Among 9 crystals of the Cu3Au type that contain gold, I looked for one with a Fermi velocity of 2.17 ×10⁵ m/s, give or take 0.30 ×10⁵ m/s. Each candidate was calculated separately with WC in SIESTA 5.4.2.

Here is the mean nearest-neighbour distance for each candidate, taken from earlier calculations:

| candidate | mean nearest-neighbour distance (Å) |
|---|---|
| Fe3Au | 2.6385 |
| LiAu3 | 2.8292 |
| Ag3Au | 2.8733 |
| Ni3Au | 2.5783 |
| Cu3Au | 2.6294 |
| NiAu3 | 2.8012 |
| AuPt3 | 2.8091 |
| AgAu3 | 2.8850 |
| CuAu3 | 2.8194 |

For crystals of the Cu3Au type that contain gold, earlier results suggest that those with a larger mean nearest-neighbour distance mostly have a higher Fermi velocity too. That helps narrow down which candidate to try.

First up: Ag3Au, with a Fermi velocity of 11.11 ×10⁵ m/s. Too high. Moving to a smaller mean nearest-neighbour distance, the next candidate is Ni3Au (2.5783 Å), which gives 2.16 ×10⁵ m/s. This crystal fits 2.17 ×10⁵ m/s, which means the search is over after two runs.